Search over pressure for a wanted mean nearest-neighbour distance of SrZrAl2O6 (R32)

At which pressure does the mean nearest-neighbour distance of SrZrAl2O6 (R32) reach 1.9534 Å within 0.0020 Å? Determined by calculations with rigid-ion Morse in LAMMPS. The available settings are limited to 0, 3, 6 and 12 GPa.

The first run, at 0 GPa, gives 1.9702 Å. 6 GPa comes next, because the value is too high and pressure usually brings the atoms closer together. It yields 1.9531 Å.

With 1.9531 Å at 6 GPa, the target of 1.9534 Å is met after two runs. Interpolation between runs puts exactly 1.9534 Å at about 5.89 GPa.